**Which biaxial strain in the (0001) plane gives HfSiC2 (P6_3mc) the wanted band gap**

For HfSiC2 (P6_3mc), we vary the biaxial strain in the (0001) plane and calculate the band gap with PBEsol in the unnamed code until it meets 0.889 eV, within 0.030 eV. Only the settings -1.6, -0.8, 0, +0.8 and +1.6 % are available for runs.

We start at 0 % and obtain 0.963 eV. Too high, and with only one run the right direction is unclear, so we probe −1.6 %, which returns 0.703 eV. The last two runs, joined by a straight line, point to roughly −0.46 %. At −0.8 %, the nearest available setting, the result is 0.831 eV. Between −0.8 % and 0 % there is no further setting, and the target of 0.889 eV sits between their results. Neither is within the tolerance. The search reports −0.8 % as the closest, at 0.831 eV, and estimates by a straight line that the target lies near −0.45 %.